**Finding the pressure at which RuO2 (rutile) reaches a target density**

Question: at which pressure does the density of RuO2 (rutile) reach 7.042 g/cm³, within 0.006 g/cm³? Calculations with PBE in ABINIT 10.8.3 answer it. Runs are possible only at 0, 1.5, 3 and 4.5 GPa.

The first try uses 0 GPa and yields 6.962 g/cm³. With the value too low, the search turns to 1.5 GPa, because pressure raises the density. The run gives 7.002 g/cm³. By a straight line through the two latest runs, the target falls at about 3.0 GPa. The closest setting, 3 GPa, yields 7.042 g/cm³. The value falls within the tolerance. No further run is needed.